Selection of a crystal from films that contain rubidium by its ionisation energy

Which of 10 films that contain rubidium reaches an ionisation energy of 4.22 eV? A deviation of up to 0.20 eV is accepted. The candidates are calculated one after the other, using HSE06@PBE in GPAW 26.7.0. Each crystal structure was first relaxed with PBEsol. The present values were calculated afterwards. Known values of the band gap from earlier calculations are listed for all candidates.

```
candidate           crystal structure                     film  band gap (eV)
CsRbO2(100)                      Imm2                   10.5 Å           2.40
Cs2RbKS6(010)                      Cm                   11.4 Å           2.53
Rb2CaH4(001)                   I4/mmm                   21.9 Å           4.16
RbK2Cl3(110)                   I4/mmm                    9.5 Å           6.15
RbInBr4(010)                   P2_1/c                    3.6 Å           3.56
RbF(001)                    rock salt                    8.4 Å           6.79
Rb4HCl3(110)                   P4/mmm                   12.9 Å           3.87
Rb2K3Bi5S10(11-20)                  –  10 Å, Rb at the surface           1.87
Rb4PdPtC4(010)                   C2/m                    8.0 Å           1.62
Rb2Na3I5(110)                       –  11 Å, Rb at the surface           4.01
```

Guide for the search: earlier results for films that contain rubidium. In these, the ionisation energy is mostly higher where the band gap is larger.

Run 1: Cs2RbKS6(010). Result: 5.14 eV. The last result is too high. A crystal with a smaller band gap is next. This is Rb4PdPtC4(010), with a band gap of 1.62 eV. It gives 3.35 eV. A straight line through the last two results puts the target at a band gap of about 2.06 eV. Among those left, Rb2K3Bi5S10(11-20) comes nearest, at 1.87 eV. It gives 4.57 eV. Outcome: no crystal found. Range expected for the band gap: 1.62 eV to 1.87 eV. This range follows from the results so far and the search rule. No untried candidate lies within it. Closest result: 4.57 eV, obtained for Rb2K3Bi5S10(11-20). Runs made in total: three runs.